**Search for the biaxial strain in the (001) plane that gives HfGeO4 (Cmmm) the wanted minimum direct gap**

Here the question is at what biaxial strain in the (001) plane the minimum direct gap of HfGeO4 (Cmmm) comes to 1.572 eV within 0.007 eV, and it is answered by vdW-DF-cx calculations run in VASP 6.6.1. At 0, +1, +2 and +3 %, and at no other setting, runs could be performed.

At +2 %, the initial value is 1.551 eV. With the result too low and no direction yet known, a second calculation at +3 % gives 1.520 eV. Joining the last two runs by a straight line gives an estimate of about +1.3 %, and the closest setting that can be used, +1 %, gives 1.587 eV. No available setting meets the target. Between the neighbouring settings +1 % and +2 % the results bracket 1.572 eV, but both lie outside the tolerance. Linear interpolation gives about +1.4 % for the target, and the closest result is that of +1 %, at 1.587 eV.